At what biaxial strain in its plane does the film height of PtSnS4 (single layer) reach 2.87 Å, within 0.01 Å? Calculations with PBEsol in CP2K answer this. The available settings are -1, 0, +1 and +2 %. No others can be computed.

Start at +2 %. This gives 2.77 Å. The value from the first run is too low. That run used an extreme setting, so every remaining setting lies on one side. We try +1 % next and get 2.80 Å. A straight line through the last two results points to -1.3 %. The nearest setting we can use is -1 %. It gives 2.86 Å. That is within the tolerance, so no further run is needed. Total: three runs.